# The lattice parameter c of WMoS2O2 (P-6m2) as a function of pressure

At what pressure would the lattice parameter c of WMoS2O2 (P-6m2) reach 10.90 Å, within 0.03 Å? Calculations with LDA in VASP were used to find out. Only a fixed set of settings was available for the simulations: 0, 2, 4 and 6 GPa.

Starting at 6 GPa, the calculation returned 10.56 Å. With the current value too low, the search drew on a basic fact: pressure usually shortens the lattice parameters. Following it, the next run was made at 4 GPa and gave 10.70 Å.

According to a linear estimate from the last two points, the target lay at about 1.1 GPa. The run at 2 GPa, the nearest setting, gave 10.88 Å. This matched 10.90 Å closely enough, and the search was complete.

The following table gathers the runs described so far, from first to last.

```
pressure (GPa)  c (Å)
6               10.56
4               10.70
2               10.88
```